Problem: determine the pressure that gives KCl (rock salt) a heat capacity at 300 K of 23.8 J/(K·mol of atoms) ± 0.1 J/(K·mol of atoms). Method: PBEsol, as run in VASP 6.6.1. The admissible settings are 0, 2, 4 and 8 GPa, and no values between them are computed.

Starting at 2 GPa, the calculation gives 24.8 J/(K·mol of atoms). The value is above the target. Since a single point gives no direction, a second run follows at 8 GPa. It gives 23.8 J/(K·mol of atoms). The result lies within the tolerance of the target value, and the search stops after two runs.